## Finding the shear strain between [1-100] and [11-20] that gives LaY (P3m1) a chosen mean nearest-neighbour distance

At which shear strain between [1-100] and [11-20] does the mean nearest-neighbour distance of LaY (P3m1) come to 3.6006 Å, within 0.0008 Å? This is answered with r2SCAN in the unnamed code. Values can be obtained at 0, +0.75, +1.5 and +2.25 %, but not in between.

The search starts at 0 %. This gives 3.6159 Å. Too high a result at the end of the range leaves only one direction open. The first run gave such a result. The next run therefore uses +0.75 %. It yields 3.6109 Å. A straight line through the last two runs reaches the target at about +2.30 %. The nearest setting available is +2.25 %. It gives 3.6005 Å. With 3.6005 Å at +2.25 %, the target of 3.6006 Å is reached.

For reference, the runs are listed below in the order in which they were made.

```
strain (%)  mean nearest-neighbour distance (Å)
0                                        3.6159
0.75                                     3.6109
2.25                                     3.6005
```